## Search among crystals of four elements for a target band gap

This report covers a search among 11 crystals of four elements for a band gap of 3.20 eV within 0.10 eV. Each candidate is calculated separately with WC in GPAW 26.7.0. Starting point: formation energy per candidate, from earlier calculations.

| candidate | formation energy (eV/atom) |
|---|---|
| BaSrZr2O6 (Fm-3m) | -3.37 |
| MgZnCdS3 (P3m1) | -0.94 |
| BaSrTi2O6 (Fm-3m) | -3.21 |
| HfTa4NbC6 (P3m1) | -0.74 |
| Cu2Ag2TeSe (P4mm) | -0.01 |
| HfInIrRu (F-43m) | -0.60 |
| ScAlGa2O6 (R3) | -2.60 |
| GaBSbN (P3m1) | 0.07 |
| Fe6SiGeB (P-6) | -0.30 |
| Al3GaAs2N2 (P-4m2) | -0.43 |
| BaSrHf2O6 (Fm-3m) | -3.40 |

Among crystals of four elements, a higher formation energy has mostly gone with a smaller band gap in earlier results, and the search uses this to choose the next candidate.

Starting with Fe6SiGeB, the calculated band gap is 0.00 eV.

Too low. Moving to a lower formation energy, BaSrTi2O6 (-3.21 eV/atom) is calculated and yields 1.81 eV.

Below target. The next candidate, BaSrHf2O6, has a lower formation energy of -3.40 eV/atom and returns 3.59 eV.

This is too high, so a crystal with a higher formation energy is next: BaSrZr2O6, with -3.37 eV/atom. It gives 3.23 eV.

That matches the target of 3.20 eV, so this crystal is the one sought. The search is complete after four runs.